**Matching a wanted minimum direct gap within films that contain calcium**

Among 14 films that contain calcium, one with a minimum direct gap of 1.5 eV (tolerance 0.2 eV) is sought. Each candidate is calculated separately, PBEsol in VASP 6.6.1.

The candidates and their mean nearest-neighbour distances, as found in earlier calculations, are as follows.

| candidate | crystal structure | film | mean nearest-neighbour distance (Å) |
|---|---|---|---|
| CaF2(111) | – | 9 Å, F at the surface | 2.331 |
| CaZn2P2(10-11) | P-3m1 | 9.2 Å | 2.452 |
| Ca2IN(11-20) | R-3m | 5.6 Å | 2.525 |
| CaZn2Sb2(11-20) | P-3m1 | 4.4 Å | 2.724 |
| CaHgF4(010) | Cmmm | 11.1 Å | 2.223 |
| CaMgO4(001) | P2_1/c | 5.2 Å | 1.722 |
| CaHfO2F2(11-20) | R3m | 7.4 Å | 2.068 |
| CaTiO3(100) | Pnma | 10.9 Å | 1.945 |
| CaPbTe2(11-20) | R-3m | 4.5 Å | 2.994 |
| SrCaTi2O6(100) | I-42m | 10.8 Å | 1.977 |
| CaZnCdSb2(11-20) | P3m1 | 6.8 Å | 2.777 |
| Ca2Si2As3Br3(010) | Cm | 6.2 Å | 2.497 |
| Ba2CaB2O6(100) | C2/m | 12.6 Å | 1.719 |
| BaCaF4(11-20) | R-3m | 6.2 Å | 2.360 |

Earlier results for films that contain calcium show that those with a larger mean nearest-neighbour distance mostly have a smaller minimum direct gap. This guides the choice of the next candidate.

Run 1, Ba2CaB2O6(100): 3.1 eV.

The result is too high. Moving to a larger mean nearest-neighbour distance, CaHfO2F2(11-20) at 2.068 Å gives 4.2 eV.

CaHfO2F2(11-20) went the wrong way despite its mean nearest-neighbour distance, so the mean nearest-neighbour distance alone does not decide. Continuing. To bring the value down, CaZn2Sb2(11-20) is chosen for its larger mean nearest-neighbour distance (2.724 Å). Result: 1.5 eV.

This crystal meets the target within the tolerance. The search stops here.